From a set of 11 films that contain phosphorus, a crystal with an electron affinity of 4.741 eV, within 0.080 eV, is to be found. For this, PBEsol calculations in GPAW 26.7.0 are carried out on one candidate after another. Values of the mean nearest-neighbour distance from earlier calculations are available for all candidates and are collected below.

| candidate | crystal structure | film | mean nearest-neighbour distance (Å) |
|---|---|---|---|
| Sr3P4(010) | Fdd2 | 8.6 Å | 2.572 |
| BP(110) | zinc blende | 6.4 Å | 1.909 |
| In3SbP2(100) | I-4m2 | 6.5 Å | 2.589 |
| AlInP2(100) | P-4m2 | 18.0 Å | 2.425 |
| B2PN(11-20) | P3m1 | 4.3 Å | 1.596 |
| ZnGeAsP(11-20) | R3m | 7.8 Å | 2.316 |
| Al5As3P2(010) | Cm | 5.9 Å | 2.381 |
| Al5AsP4(100) | Imm2 | 7.8 Å | 2.348 |
| AlGa2As2P(11-20) | P3m1 | 10.0 Å | 2.400 |
| MgZnPI(11-20) | P3m1 | 6.4 Å | 2.402 |
| TlSbPBr(11-20) | R3m | 7.9 Å | 2.716 |

For films that contain phosphorus, the electron affinity is mostly smaller where the mean nearest-neighbour distance is larger, according to earlier results. This relation informs the selection. The first calculation concerns AlInP2(100). Its electron affinity comes out at 4.371 eV. Because the result lies below the target, the choice falls on a crystal with a smaller mean nearest-neighbour distance, namely ZnGeAsP(11-20) (2.316 Å). The calculated value is 4.721 eV. This result, 4.721 eV for ZnGeAsP(11-20), satisfies the target, and the search concludes.